Out of 10 films that contain scandium, I looked for one with an ionisation energy of 8.85 eV, within 0.10 eV. Each candidate was calculated in turn using HSE06 in the unnamed code. The table below lists the band gap of each candidate, taken from earlier calculations.

```
candidate         crystal structure    film  band gap (eV)
Sc2TeS2(010)                   Immm   5.1 Å            2.6
ScZrTaO6(100)                P4_2nm   9.6 Å            5.2
Sr2ScBiO6(11-20)                R-3  11.6 Å            2.9
ScInS2(11-20)              P6_3/mmc   9.2 Å            1.8
ScVO4(101)                   I4_1/a  13.2 Å            4.2
ScTaO4(110)                    P2/c   3.7 Å            5.3
CuScO2(11-20)                  R-3m   6.4 Å            3.6
Sc6TeO12(11-20)                 R-3   9.2 Å            4.7
ScHfTaO6(100)                P4_2nm   4.8 Å            5.6
ScInSe2(11-20)                  R3m   3.8 Å            2.7
```

Earlier results for films that contain scandium show that those with a larger band gap mostly have a higher ionisation energy, and this was used to guide the choice of candidates.

First, CuScO2(11-20) was calculated, and the result is 5.11 eV. As this is too low, a crystal with a larger band gap was needed, and ScHfTaO6(100), at 5.6 eV, gives 8.82 eV. This is close enough to 8.85 eV to meet the tolerance, so this crystal is the one that was wanted.